The transverse strain of In4Ag3 (I4/mmm) depends on the strain along [001] under uniaxial stress. We look for the setting that gives 0.29 %, within 0.07 %. Each run uses r2SCAN in the unnamed plane-wave code. We can run the calculation only at -1.5, -0.75, +0.75 and +1.5 %.

The search starts at -1.5 %, with a result of 0.68 %.

Here a crystal that is stretched in one direction usually shrinks across it. Our result is too high, so +0.75 % is the sensible next step. It yields -0.34 %.

A straight line through the last two runs reaches the target at about -0.64 %. The nearest available setting is -0.75 %. It gives 0.32 %.

This is close enough. We end the search here.